# Selecting among films that contain fluorine by their surface energy

Our target is a surface energy of 0.16 J/m², within 0.02 J/m², among 13 films that contain fluorine. Candidates are calculated one at a time with SevenNet-l3i5 in SevenNet. Each candidate's mean nearest-neighbour distance is already available from earlier calculations, and we list these values here.

| candidate | crystal structure | film | mean nearest-neighbour distance (Å) |
|---|---|---|---|
| CaClF(11-20) | P6_3/mmc | 3.9 Å | 2.3975 |
| BaClF(100) | P4/nmm | 10.9 Å | 2.8042 |
| RbF(001) | rock salt | 14.4 Å | 2.8367 |
| BaSrNF(11-20) | R3m | 3.8 Å | 2.4292 |
| SrMgF4(010) | Cmc2_1 | 7.4 Å | 2.0617 |
| NaMgF3(100) | Pnma | 11.0 Å | 2.0334 |
| Sr2NF(001) | Fd-3m | 5.3 Å | 2.5227 |
| PdF2(001) | rutile | 5.2 Å | 2.0381 |
| NaF(001) | rock salt | 11.7 Å | 2.3394 |
| CsRbGeF6(110) | F-43m | 9.5 Å | 2.1032 |
| VF2(001) | rutile | 6.6 Å | 2.0520 |
| AlFeF5(100) | Immm | 3.6 Å | 1.8091 |
| KNaF2(11-20) | R-3m | 5.2 Å | 2.3805 |

Earlier work on films that contain fluorine shows that their mean nearest-neighbour distance and surface energy mostly move in opposite directions: a larger mean nearest-neighbour distance tends to mean a lower surface energy. This informs our choice.

First in line is NaMgF3(100). Its surface energy is 0.61 J/m². The result exceeds the target, which points to a larger mean nearest-neighbour distance. We therefore take Sr2NF(001) (2.5227 Å) and obtain 0.40 J/m². Since the value is too high, the next candidate should have a larger mean nearest-neighbour distance. We chose RbF(001), with 2.8367 Å, and found 0.16 J/m². This is within the tolerance of the target value, so this crystal is the one we were looking for, found after three runs.